The target was a mean nearest-neighbour distance of 2.43 Å, within 0.04 Å, among 14 crystals that contain mercury. Calculations used PBEsol+D3(BJ) in GPAW, one candidate at a time.

The candidates and their known mean atomic masses are listed below.

| candidate | structure | mean atomic mass (u) |
|---|---|---|
| CdHgS2 | R3m | 94.3 |
| Hg4TeSe3 | P-43m | 145.9 |
| Mg2HgTe2Se | I-4m2 | 97.2 |
| Hg2SeS | P-4m2 | 128.1 |
| Zn3HgSe4 | P3m1 | 89.1 |
| CaHg | CsCl type | 120.3 |
| LaHg3 | Cu3Au type | 185.2 |
| HgCdTe2 | P-4m2 | 142.1 |
| HgTe | zinc blende | 164.1 |
| Cd3HgTe4 | P-43m | 131.0 |
| Cd3HgTeSe3 | P3m1 | 112.8 |
| ZnHgS2 | P-4m2 | 82.5 |
| BaSr2Hg3 | P-3m1 | 152.4 |
| BaHg | CsCl type | 169.0 |

Earlier results for crystals that contain mercury showed that those with a higher mean atomic mass mostly had a larger mean nearest-neighbour distance. This trend guided the choice of candidates.

First, Cd3HgTe4 was calculated. Its mean nearest-neighbour distance came out as 2.77 Å.

Too high. A lower mean atomic mass was sought, and Mg2HgTe2Se, at 97.2 u, gave 2.66 Å.

The result lay above the target. The next candidate, ZnHgS2, had a lower mean atomic mass (82.5 u) and gave 2.36 Å.

From the last two points, a straight line gave about 85.9 u for the mean atomic mass at the target. Zn3HgSe4, with 89.1 u, was nearest among those left and gave 2.44 Å.

With this result inside the tolerance, the crystal was identified and no further candidates were examined. The search used four runs.